Here is how I looked for the biaxial strain in the (0001) plane that brings the mean nearest-neighbour distance of CrAgTe2 (R3m) to 2.7420 Å, within 0.0010 Å. All runs used r2SCAN+rVV10 in the unnamed plane-wave code. For the setting itself, the options are limited to 0, +1, +2 and +3 %.

Starting at 0 %, the calculation gave 2.7195 Å. With the current value too low, and given that stretching a crystal usually moves its atoms apart, the sensible next step was +2 %. It produced 2.7342 Å. The last two runs, joined by a straight line, point to roughly +3.1 %. I used +3 %, the closest available, and it gave 2.7418 Å. With 2.7418 Å at +3 %, the target of 2.7420 Å is reached, in three runs altogether.